### Finding a target volume per atom among crystals of space group Pm-3m

The runs below search 8 crystals of space group Pm-3m for one whose volume per atom is 16.54 Å³, allowing 0.60 Å³ either way. Each run covers one candidate and uses PBEsol in GPAW. The table below lists the mean atomic mass of each candidate, which was known before the search began.

```
candidate  mean atomic mass (u)
SrPb3F8                      72
Te                          128
Fe3NiN                       48
Sc3CdC                       52
Ag3SbTe4                    119
CoNi3H4                      30
Lu3ScSb4                    132
Co3SnC                       62
```

The choice of candidates is guided by earlier results for crystals of space group Pm-3m. In these, a higher mean atomic mass has mostly come with a larger volume per atom.

Co3SnC is calculated first, with a result of 10.97 Å³. Too low, so the next choice is Ag3SbTe4, whose mean atomic mass is higher (119 u). The result is 25.17 Å³. A linear estimate from the last two results places the target near a mean atomic mass of 84 u. The closest remaining candidate is SrPb3F8, at 72 u. It gives 16.76 Å³. The target is met by SrPb3F8, with a result of 16.76 Å³. This took three runs.